At what biaxial strain in the (10-10) plane does the mean nearest-neighbour distance of ScGa2InO6 (P-3m1) reach 1.969 Å, within 0.002 Å? Calculations with PBEsol in ABINIT 10.8.3 are used to answer this. Calculations are available at the following settings only: -3, -2, -1 and 0 %.

The search begins at -3 %, which gives 1.948 Å.

The last value was too low, and stretching a crystal usually moves its atoms apart. Accordingly, -2 % is tried next and yields 1.959 Å.

From the last two runs, a linear estimate puts the target at about -1.1 %. At -1 %, the nearest setting to this, the result is 1.968 Å.

This falls within the tolerance of the target, so the search ends.